Finding the strain along [1-100] under uniaxial stress at which Sc2Ge2Te5 (P-3m1) reaches a target mean nearest-neighbour distance

To determine at which strain along [1-100] under uniaxial stress the mean nearest-neighbour distance of Sc2Ge2Te5 (P-3m1) comes to 2.903 Å (within 0.002 Å), we performed a series of rev-vdW-DF2 calculations with Quantum ESPRESSO. Runs can be carried out only at -4.5, -3, -1.5 and 0 %, with no intermediate settings.

Starting at 0 %, we obtain 2.916 Å. With the current value too high, the choice of the next setting follows from the fact that stretching a crystal usually moves its atoms apart. Accordingly, -3 % is calculated next and yields 2.893 Å.

According to a linear estimate from the last two runs, the target is reached at about -1.7 %. At -1.5 %, the closest available setting, we find 2.903 Å. This value is within the tolerance, so the search ends after three runs.

The table below lists all of the runs described above, in the order in which they were carried out.

```json
[
  {"strain (%)": 0, "mean nearest-neighbour distance (Å)": 2.916},
  {"strain (%)": -3, "mean nearest-neighbour distance (Å)": 2.893},
  {"strain (%)": -1.5, "mean nearest-neighbour distance (Å)": 2.903}
]
```